Using PBE in the unnamed code, we look for the biaxial strain in the plane normal to [001] that brings the volume per atom of ZrC (rock salt) to 12.73 Å³, within 0.04 Å³. Calculations are available at -2.5, -2, -1.5, -1, -0.5, 0, +0.5, +1, +2, +2.5 and +3 % and at no other settings.

As a starting point, we take 0 %. The result is 13.05 Å³. We know that stretching a crystal usually gives it more volume. With the current value too high, this points to -1.5 % as the next setting, which gives 12.75 Å³. With this result close enough to 12.73 Å³, the search ends after two runs.